Which of the films that contain germanium has the wanted ionisation energy

We seek, among 11 films that contain germanium, a crystal with an ionisation energy of 4.86 eV. A deviation of 0.10 eV is accepted. Each candidate is calculated separately with PBE, using GPAW. For each candidate, the mean nearest-neighbour distance has already been calculated. We collect these values here.

\begin{tabular}{lrrr}
\hline
candidate & crystal structure & film & mean nearest-neighbour distance (Å) \\
\hline
SiGeO4(001) & P2\_1 & 21.4 Å & 1.673 \\
GeSe2(110) & I-42d & 12.9 Å & 2.346 \\
Ge4SnTe4S(010) & Cm & 8.4 Å & 2.712 \\
Ge2SiN4(010) & P2\_1/m & 4.6 Å & 1.754 \\
ZnGeO3(11-20) & R-3 & 5.0 Å & 1.880 \\
SnGeSiC(11-20) & P3m1 & 7.5 Å & 2.064 \\
ZrGeO4(100) & Cmmm & 9.9 Å & 1.925 \\
Sc2GeTe2Se2(100) & Imm2 & 8.6 Å & 2.678 \\
Ge2TeS(010) & Cm & 4.0 Å & 2.530 \\
GeTe(001) & Pnma & 8.5 Å & 2.798 \\
Ge2SnTeSe2(11-20) & P3m1 & 8.3 Å & 2.677 \\
\hline
\end{tabular}

Earlier results suggest a rule that holds for films that contain germanium. Where the mean nearest-neighbour distance is larger, the ionisation energy is mostly lower. We follow this rule in choosing candidates. The starting candidate is ZrGeO4(100). The value obtained is 7.50 eV. The value is too high. A larger mean nearest-neighbour distance is called for, so GeTe(001) comes next (2.798 Å). The result is 4.63 eV. A straight line through the two latest results suggests a mean nearest-neighbour distance of about 2.728 Å. Since Ge4SnTe4S(010) lies nearest, at 2.712 Å, it is calculated next. The value is 4.81 eV. This is the crystal we were looking for.